### LiAgS (half-Heusler): solving for the share of Ag replaced by Na at a given maximum zone-centre vibration frequency

Question: at which share of Ag replaced by Na does the maximum zone-centre vibration frequency of LiAgS (half-Heusler) reach 330.5 cm⁻¹, within 4.0 cm⁻¹? We answer it with calculations using PBE in VASP. The available settings are 0, 25, 50, 75 and 100 %. There are no runs at any other setting.

Starting point: 0 %, which gives 283.2 cm⁻¹. Too low at an extreme setting means the search can only move one way. The next run uses 50 % and returns 339.0 cm⁻¹. The results at 0 % and 50 % bracket the target. We try 25 %, which lies between them: 317.8 cm⁻¹. 25 % and 50 % are neighbouring settings, and the target of 330.5 cm⁻¹ lies between their results. Neither result is within the tolerance, so no setting qualifies. The closest is 50 %, at 339.0 cm⁻¹. A straight line between the two results reaches 330.5 cm⁻¹ at about 40 %.

The table lists every run described above, in the order in which they were made.

| share replaced (%) | max. vibration at Γ (cm⁻¹) |
|---|---|
| 0 | 283.2 |
| 50 | 339.0 |
| 25 | 317.8 |